## Finding the biaxial strain in the (100) plane that gives CoNiSiGe (P4mm) a chosen strain normal to the plane

Target: a strain normal to the plane of 2.18 % ± 0.50 % for CoNiSiGe (P4mm). Setting varied: biaxial strain in the (100) plane. Method: PBEsol, run in VASP. The accessible settings are limited to -3, -1.5, +1.5 and +3 %.

Starting at +3 %, the result is -4.83 %. The result so far is too low. As a crystal that is stretched in a plane usually gets thinner across it, the search moves to +1.5 %, which yields -2.45 %. The last two runs give a linear estimate of about -1.4 %. At -1.5 %, the nearest available setting, the result is 2.48 %. At -1.5 % the value is 2.48 %, which meets the target of 2.18 %. The search took three runs.